Question: at which biaxial strain in the (0001) plane does the minimum direct gap of Sc6AsN5 (P31m) reach 1.803 eV, within 0.004 eV? Calculations with SOGGA in VASP answer it. Runs are available only at -0.5, 0, +0.5 and +1 %.

The first run is at 0 %. It gives 1.740 eV. The result is too low. One point does not give a direction. So the next run is at -0.5 %, giving 1.718 eV.

A linear estimate from the last two runs puts the target at about +1.43 %. The next run is at +1 %, the nearest setting. Result: 1.802 eV. This is within the tolerance. The search ends.

All runs are listed below in the order in which they were made.

```
strain (%)  minimum direct gap (eV)
0                             1.740
-0.5                          1.718
1                             1.802
```